The task is to find the biaxial strain in the (0001) plane at which CrAgS2 (R3m) has a mean nearest-neighbour distance of 2.404 Å, within 0.002 Å. Calculations with PET-OMat-S, run in UPET 0.3.1, provide the answer. The available runs cover -4.5, -3, -1.5 and 0 % and nothing in between.

The first run, at 0 %, gives 2.415 Å. So far the result is too high, and stretching a crystal usually moves its atoms apart. That points the search toward -1.5 %, where the value becomes 2.404 Å. This result falls inside the tolerance, and the search stops here.